## Control of the mean nearest-neighbour distance of CaF2 (fluorite) by biaxial strain in the (001) plane

PBE calculations with CP2K locate the biaxial strain in the (001) plane giving CaF2 (fluorite) a mean nearest-neighbour distance of 2.4184 Å (tolerance 0.0020 Å). Calculations are available only at -1, 0, +1 and +2 %.

At 0 %, the result is 2.3949 Å.

The current value is too low, and stretching a crystal usually moves its atoms apart. The search therefore moves to +1 %, with 2.4071 Å.

The last two results, joined by a straight line, meet the target near +1.9 %. At +2 %, the closest available setting, the value is 2.4196 Å.

With this result within tolerance, the search for 2.4184 Å ends.